The question here is at which pressure the density of NaScO2 (I4_1/amd) reaches 3.710 g/cm³, within 0.009 g/cm³. We answer it with PBEsol calculations in SIESTA. The available settings are limited to 0, 1.5, 3, 4.5 and 6 GPa.

Our first try is at 0 GPa, which gives 3.693 g/cm³.

Our current value is too low, and pressure raises the density. The search therefore moves to 1.5 GPa, which gives 3.738 g/cm³.

Neither 0 GPa nor 1.5 GPa, which are neighbours among the settings, gives a result within the tolerance, although the target of 3.710 g/cm³ lies between their results. The closest is 0 GPa, with 3.693 g/cm³. A straight line between the two points reaches the target at about 0.6 GPa.